Al4CoNi3 (Im-3m): strain normal to the plane against biaxial strain in the (001) plane

Which biaxial strain in the (001) plane brings the strain normal to the plane of Al4CoNi3 (Im-3m) to -1.7 %? We accept results within 0.2 %. Each run is done with SevenNet at the SevenNet-0 level. The list of possible settings is fixed: -1, -0.5, +0.5 and +1 %. Runs at other settings are not possible.

Starting point: -0.5 %. This gives 0.8 %. The search stands at a value that is too high. It is known that a crystal that is stretched in a plane usually gets thinner across it. Following that, the next setting is +0.5 %. It gives -0.8 %. From a linear estimate, the target lies at about +1.06 %. We pick +1 %, the nearest available setting, and get -1.6 %. The result falls within the tolerance. The search is done, with three runs in total.